Calculations with LDA, performed with VASP, are used to establish at which pressure the lattice parameter a of MgZn2CdO4 (P3m1) comes to 3.20 Å within 0.01 Å. The settings open to calculation are restricted to 0, 4, 8 and 16 GPa.

The search is begun at 0 GPa, where 3.27 Å is obtained. Because the current result is too high and pressure usually shortens the lattice parameters, the search proceeds to 8 GPa. The value found there is 3.21 Å. With this result the target of 3.20 Å is reached within the tolerance, and the search is ended.